## Finding the biaxial strain in the (0001) plane at which BeO (wurtzite) reaches a target strain normal to the plane

We look for the biaxial strain in the (0001) plane at which BeO (wurtzite) has a strain normal to the plane of 0.37 %. A difference of 0.04 % is allowed. The runs use PBEsol in VASP. We can only run the calculation at -1, -0.5, +0.5 and +1 %. No other settings are available.

Our first calculation is at -0.5 %. It yields 0.18 %. With the value too low, and knowing that a crystal that is stretched in a plane usually gets thinner across it, we choose -1 %. This run gives 0.37 %. It is within the tolerance. So two runs were enough to reach the target.